We search for the strain along [010] under uniaxial stress that brings the density of GeSn (Imm2) to 5.428 g/cm³ within 0.004 g/cm³, using MACE-MPA-0 in MACE. We can run calculations only at -2, -1, 0, +1 and +2 %.

A first calculation at 0 % returns 5.466 g/cm³. The current result is too high, and stretching a crystal usually lowers its density. The search therefore tries +1 % next and obtains 5.447 g/cm³.

A straight line through the last two runs reaches the target at about +2.0 %. The nearest available setting is +2 %, which gives 5.427 g/cm³. This is close enough to 5.428 g/cm³ to meet the tolerance, so no further runs follow.